The task is to find the pressure at which the mean nearest-neighbour distance of RuO2 (rutile) reaches 1.917 Å, within 0.001 Å, using PBEsol calculations in the unnamed plane-wave code. Runs are possible at 0, 1.5, 3 and 6 GPa only, so the answer has to be one of these settings.

With the setting at 0 GPa, the first result is 1.933 Å. So far the result is too high, and because pressure usually brings the atoms closer together, the search moves to 3 GPa. There the calculation gives 1.925 Å. Drawing a straight line through the last two results puts the target at about 6.0 GPa. Of the available settings, 6 GPa is nearest, and it gives 1.917 Å. That result lies close enough to 1.917 Å, so no further run is needed.

In the table below, the runs described so far are listed in the order in which they were carried out.

| pressure (GPa) | mean nearest-neighbour distance (Å) |
|---|---|
| 0 | 1.933 |
| 3 | 1.925 |
| 6 | 1.917 |